## Search among crystals of space group P3m1 for a wanted minimum direct gap

Calculations with LDA in SIESTA were run one candidate at a time to find which of 9 crystals of space group P3m1 had a minimum direct gap of 0.42 eV, within 0.05 eV. The table below gives the formation energy for each candidate, taken from calculations made earlier.

```
candidate   formation energy (eV/atom)
ZrSiC2                           −0.06
Zn3CdS4                          −0.90
Ca2BiI                           −1.35
GaIn5P6                          −0.21
MgCdSeS                          −0.99
Al2GaSb2As                       −0.22
Ca2SbI                           −1.45
Zn4Te2SeS                        −0.40
Al2InB3N6                        −1.10
```

Among crystals of space group P3m1, earlier results indicated that the minimum direct gap was mostly smaller where the formation energy was higher. The search was guided by this.

Al2GaSb2As was taken first, and its minimum direct gap came out at 0.48 eV.

With the result too high, we chose GaIn5P6, whose formation energy of −0.21 eV/atom was higher. Its calculation gave 0.45 eV.

This was the crystal in question, found after two runs.